**Which of the crystals of space group Cm has the wanted shear modulus**

Goal: find among 13 crystals of space group Cm one with a shear modulus of 34.7 GPa within 2.0 GPa. Candidates are calculated one after another using SevenNet-0 in SevenNet.

Table of volumes per atom, one per candidate, from earlier calculations:

```
candidate,volume per atom (Å³)
Al7As2P3N2,17.77
Al2In3AsP4,24.49
TiAu4Pt4,16.52
NbSb3O10,14.47
Ga4InSb2P3,25.01
WSiC2,11.48
AlGa3S6,19.59
YScIn2N4,13.13
Si7Ge4Pb,23.18
Si5Ge3PbC3,16.20
In2Cd3GeO8,14.19
Si4Ge5Sn,23.10
Sc2AlGaN4,10.41
```

For crystals of space group Cm, earlier results link volume per atom and shear modulus. A larger volume per atom mostly means a lower shear modulus. The next candidate is chosen on that basis. The search starts with Ga4InSb2P3, which gives 20.1 GPa. The result is below the target. Si4Ge5Sn has a smaller volume per atom (23.10 Å³) and is tried next. It gives 24.1 GPa. Linear estimate from the last two results: volume per atom of about 18.04 Å³. Nearest remaining candidate: Al7As2P3N2, 17.77 Å³. Result: 34.2 GPa. This is the crystal that was looked for. The search ends here.